## Al4Ga4AsP7 (P3m1): volume per atom against strain along [0001] under uniaxial stress

The volume per atom of Al4Ga4AsP7 (P3m1) should come to 20.71 Å³, within 0.01 Å³. Runs with PBEsol in VASP search for the strain along [0001] under uniaxial stress that gives it. Settings are limited to -1, -0.5, 0, +0.5 and +1 %.

First run at 0 %: 20.58 Å³. Stretching a crystal usually gives it more volume. With the current value too low, the next setting is +1 %, which yields 20.71 Å³. With this result inside the tolerance, the search is complete.